# Which of the films that contain sodium has the wanted surface energy

Among 10 films that contain sodium, one is wanted with a surface energy of 2.06 J/m², give or take 0.07 J/m². The surface energy comes from r2SCAN calculations in the unnamed code, run for one candidate at a time. The table below lists the mean nearest-neighbour distance of each candidate, taken from earlier calculations.

```
candidate	crystal structure	film	mean nearest-neighbour distance (Å)
Na3BiO4(100)	I-42m	13.1 Å	2.090
NaBiO3(11-20)	R-3	8.4 Å	2.109
NaPb3(111)	Cu3Au type	16.8 Å	3.332
NaCdSb(010)	Pnma	11.8 Å	2.959
Na3Ag2Cl5(010)	Immm	8.3 Å	2.751
NaTaO3(11-20)	R3c	11.0 Å	1.975
Na2LiRh3O6(010)	C2/m	14.1 Å	2.079
K2Na3Cl5(100)	I4/mmm	6.3 Å	2.837
NaCoO2(11-20)	R-3m	8.7 Å	1.974
NaCrS2(11-20)	R-3m	7.1 Å	2.436
```

Among films that contain sodium, a larger mean nearest-neighbour distance has mostly gone with a lower surface energy in earlier results. That is a useful guide for picking the next candidate. The first crystal calculated is NaTaO3(11-20). Its surface energy is 1.24 J/m². That is too low, so the next candidate has a smaller mean nearest-neighbour distance: NaCoO2(11-20), with 1.974 Å. It gives 2.05 J/m². So this is the crystal in question, and the search stops after two runs.